The search covers 11 crystals that contain iron and looks for a density of states near the Fermi level of 0.46 states/eV per atom within 0.02 states/eV per atom. Each candidate is calculated in turn with PW91 in GPAW. All calculations use structures relaxed earlier with PBEsol.

The mean atomic mass of each candidate is already known:

| candidate | mean atomic mass (u) |
|---|---|
| Fe6CoPt (P4/mmm) | 73.6 |
| SrFe2As2 (I4/mmm) | 69.8 |
| Fe3NiO6 (R3) | 32.2 |
| CrFeB4 (P-6m2) | 25.2 |
| AlFe (CsCl type) | 41.4 |
| Ca2Fe2S2OF2 (I4/mmm) | 34.4 |
| Fe3Pt (P4/mmm) | 90.7 |
| Fe2Co5Pt3 (P3m1) | 99.2 |
| CrFeRh4Ge2 (R-3m) | 83.1 |
| NbMn2FeO6 (R3) | 35.5 |
| Li2Fe2CS (P4mm) | 28.3 |

For crystals that contain iron, the density of states near the Fermi level is mostly higher where the mean atomic mass is higher, according to earlier results. The next candidate is chosen on this basis. AlFe comes first and gives 1.07 states/eV per atom. Since the value is too high, the next candidate is Li2Fe2CS, whose mean atomic mass is lower (28.3 u). Result: 0.50 states/eV per atom. A straight line through the last two results puts the target at a mean atomic mass of about 27.4 u. Of the remaining candidates, CrFeB4 comes nearest (25.2 u) and gives 0.48 states/eV per atom. The crystal therefore meets the target 0.46 states/eV per atom, which completes the search.